# The biaxial strain in the (001) plane at which Ti2TaMoSi4 (Pmm2) reaches a chosen strain normal to the plane

The question is which biaxial strain in the (001) plane gives Ti2TaMoSi4 (Pmm2) a strain normal to the plane of -0.9 %, to within 0.2 %, and it is answered by PBE calculations in VASP 6.6.1. Calculations are available only at -1.5, -0.75, +0.75 and +1.5 %, so the answer has to be chosen from among these settings.

We begin at +1.5 % and obtain -1.6 %.

The result up to now is too low. It is known that a crystal that is stretched in a plane usually gets thinner across it, so the setting should be changed in that sense, and we therefore try +0.75 %, obtaining -0.8 %. Since this lies within the tolerance of the target value, we stop here, having made two runs in total.